Finding the thickness of a film with (11-20) faces that gives WSiC2 (R3m) a chosen mean nearest-neighbour distance

This section looks for the thickness of a film with (11-20) faces at which the mean nearest-neighbour distance of WSiC2 (R3m) comes to 1.8845 Å (to within 0.0010 Å). The calculations use PBE in VASP. Only the settings 4.7, 6.2, 7.8 and 9.3 Å are available for calculation.

We begin at 4.7 Å, which gives 1.8759 Å.

With the first run already at an end of the range and its value too low, there was just one direction left to go. Moving that way to 7.8 Å gave 1.8971 Å.

The results at 4.7 Å and 7.8 Å bracket the target. The next run is therefore at 6.2 Å, between them, and yields 1.8844 Å.

At 6.2 Å, with 1.8844 Å, the target of 1.8845 Å is met. This took three runs.